Among 10 crystals of three elements, which has a maximum zone-centre phonon frequency without LO shift of 553.8 cm⁻¹? We accept a deviation of 10.0 cm⁻¹. The maximum zone-centre phonon frequency without LO shift comes from PET-OMat-S calculations in UPET 0.3.1, one candidate at a time. The mean nearest-neighbour distance of every candidate is known from earlier calculations. The table lists them.

```
candidate	structure	mean nearest-neighbour distance (Å)
NiCu5Sn2	Amm2	2.61
Fe2NCl	P3m1	1.98
WSO6	P6/mmm	1.78
PdRuSi2	P4/mmm	2.58
TaAl2Pt	I4/mmm	2.82
LaNi2Ge2	I4/mmm	2.56
Sr2CdP2	Ibam	2.85
Ta3NbN2	P3m1	2.19
TiMoS4	P-4m2	2.40
AlNi2Sb	Pmm2	2.47
```

A guide for crystals of three elements: when the mean nearest-neighbour distance is larger, the maximum zone-centre phonon frequency without LO shift is mostly lower. Earlier results show this.

Starting with TaAl2Pt, we obtain 314.8 cm⁻¹. The value is too low. Next comes AlNi2Sb, whose mean nearest-neighbour distance is smaller, at 2.47 Å. It gives 312.4 cm⁻¹. The result for AlNi2Sb moved away from the target, against the rule of thumb. So mean nearest-neighbour distance is not all that counts. The search goes on. Since the value is too low, the next candidate has a smaller mean nearest-neighbour distance. That is Ta3NbN2, with 2.19 Å. Its result is 559.1 cm⁻¹. The target was 553.8 cm⁻¹, and this crystal meets it. We stop after three runs.